The target is a volume per atom of 14.608 Å³ (within 0.020 Å³) for K2SiF6 (Fm-3m). Calculations with PBEsol in the unnamed code locate the required strain along [111] under uniaxial stress. The accessible settings are limited to -1.5, 0, +1.5 and +3 %.

At 0 %, the initial calculation yields 14.701 Å³.

At this stage the result is too high. It is known that stretching a crystal usually gives it more volume. The search therefore moves to -1.5 %, which yields 14.611 Å³.

Agreement with the target of 14.608 Å³ is within the tolerance, which concludes the search after two runs.